# Searching among films that contain zinc for a target ionisation energy

Which of 13 films that contain zinc has an ionisation energy of 6.288 eV, within 0.040 eV? The ionisation energy is calculated for one candidate at a time with LDA in GPAW. The geometries were taken from a preceding relaxation with PBEsol.

The table below lists the band gap of the candidates, as obtained in earlier calculations.

| candidate | crystal structure | film | band gap (eV) |
|---|---|---|---|
| Zn3SeS2(11-20) | P3m1 | 5.8 Å | 2.14 |
| MgZnSe2(11-20) | P3m1 | 4.1 Å | 2.99 |
| ZnSe(110) | – | 8 Å, Se at the surface | 1.86 |
| BaZnAsF(100) | P4/nmm | 4.2 Å | 0.95 |
| ZnS(11-20) | wurtzite | 5.7 Å | 2.67 |
| ZnCl2(100) | Pna2_1 | 12.8 Å | 3.04 |
| ZnGa2S4(101) | – | 9 Å, S at the surface | 1.96 |
| CdZnS2(11-20) | R3m | 3.9 Å | 2.46 |
| MgZn2CdTe4(010) | Cm | 6.6 Å | 1.73 |
| ZnBeTeS(010) | Cm | 9.7 Å | 2.15 |
| MgZnO2(001) | – | 12 Å, Zn at the surface | 1.18 |
| Zn2TeSe(11-20) | P3m1 | 10.3 Å | 1.60 |
| Mg2Zn3SnO6(10-10) | – | 10 Å, Sn at the surface | 1.17 |

Earlier results for films that contain zinc show that those with a larger band gap mostly have a higher ionisation energy. This tendency guides the choice among the candidates.

A first calculation for ZnCl2(100) yields 7.323 eV. The result lies above the target. Moving to a smaller band gap, we calculate ZnBeTeS(010) (band gap 2.15 eV) and find 5.833 eV. From the last two results, a linear estimate suggests a band gap of about 2.42 eV. We therefore calculate CdZnS2(11-20), whose band gap of 2.46 eV is the closest left, and obtain 6.291 eV. This crystal matches the target of 6.288 eV within the tolerance and is the one that was looked for.